Search among films that contain hafnium for a target electron affinity

This search looked among 11 films that contain hafnium for one with an electron affinity of 2.66 eV, within 0.10 eV. Candidates were calculated one after another using PBEsol in VASP 6.6.1.

For each candidate, the band gap from earlier calculations is given here.

```
candidate	crystal structure	film	band gap (eV)
Cs2HfS3(010)	P2_1/m	7.7 Å	2.51
RbHfAgTe3(001)	P2_1/m	10.0 Å	0.75
ZrHfS4(010)	P2_1/c	6.3 Å	2.17
Y2HfO5(001)	Cmcm	5.4 Å	2.57
ZrHf2O6(010)	–	8 Å, Zr at the surface	2.06
Hf3Sn3Se2S10(110)	–	8 Å, Se at the surface	0.73
ZrHfSeO3(010)	–	10 Å, Se at the surface	1.88
Hf2Ti2TeO7(100)	–	12 Å, Te at the surface	0.50
HfTeO(11-20)	P3m1	7.1 Å	1.48
Hf3Si2O10(001)	–	8 Å, Si at the surface	3.36
Zr3Hf2O10(110)	–	7 Å, Hf at the surface	3.45
```

Among films that contain hafnium, a larger band gap mostly went with a smaller electron affinity in earlier results, and the search made use of this.

1. The first candidate was ZrHfSeO3(010), with an electron affinity of 4.57 eV.
2. The result was above the target, and the next candidate was chosen with a larger band gap. This was Hf3Si2O10(001) (3.36 eV), which gave 3.92 eV.
3. This was too high, so a crystal with a larger band gap came next: Zr3Hf2O10(110), with a band gap of 3.45 eV. It gave 2.59 eV.

This crystal met the target of 2.66 eV and was therefore the one sought.